**A search of crystals that contain scandium for a given minimum direct gap**

The question in this section is which of 12 crystals that contain scandium has a minimum direct gap of 2.680 eV, to within 0.090 eV. The minimum direct gap was calculated one candidate at a time with PBEsol in the unnamed code. Earlier calculations give the mean nearest-neighbour distance for every candidate, as shown in the following table.

```
candidate             mean nearest-neighbour distance (Å)
LiScCo4Se8 (F-43m)                                 2.3889
ScCN (C2/m)                                        1.6208
Sc4GaN5 (C2/m)                                     2.1949
Sc2AlInO6 (P-6m2)                                  1.9965
Sc2Se3 (C2/m)                                      2.6189
ScGa2InN4 (P3m1)                                   1.9991
ScTaO4 (Cmc2_1)                                    1.9514
Y3Sc2GaN6 (C2/m)                                   2.2479
Sc2SnTe (I-42d)                                    2.8026
ScTaPb2O6 (Fm-3m)                                  2.1655
La2Sc2Ga2InN7 (Imm2)                               2.2027
Sc4AlInN6 (C2/m)                                   2.1600
```

Among crystals that contain scandium, previous results show that the minimum direct gap is mostly smaller where the mean nearest-neighbour distance is larger, so the choice was guided by the mean nearest-neighbour distance.

1. The calculation for Sc2Se3, the first candidate, gives 0.768 eV.
2. As this is too low, a crystal with a smaller mean nearest-neighbour distance was needed, and Sc2AlInO6, at 1.9965 Å, gives 2.741 eV.

This lies close enough to the target of 2.680 eV, so the search ended with this crystal after two runs.